I ask at which thickness of a hydrogen-capped film with (001) faces the band gap of SiGe2 (C2/c) reaches 0.77 eV, within 0.02 eV, and answer this with PBEsol calculations in CP2K. Before these calculations, I relaxed the crystal structures with a different method, r2SCAN. The settings available to me were 6.5, 9.7, 12.9 and 16.2 Å, and I have no results in between.

My first run, at 9.7 Å, gives 0.90 eV. The value so far exceeds the target. To find the right direction, I make a second run at 12.9 Å and find 0.78 eV. This matches the target of 0.77 eV within the tolerance, so I stopped the search after two runs.